### Tuning the lattice parameter c of TaInSe4 (P-6m2) by means of the pressure

This workflow searches for the pressure that brings the lattice parameter c of TaInSe4 (P-6m2) to 13.05 Å (tolerance 0.03 Å). Each run is an r2SCAN+D3(BJ) calculation in GPAW. The permitted settings are fixed at 0, 0.5, 1 and 2 GPa, and no other values can be requested.

At 2 GPa, the initial run yields 12.54 Å. Because pressure usually shortens the lattice parameters and the current value is too low, the workflow selects 1 GPa as the next setting. It returns 12.76 Å. A linear estimate from the last two results puts the target at roughly -0.32 GPa, so the next run is at 0 GPa. It gives 13.04 Å. This lies within the tolerance, so the search ends.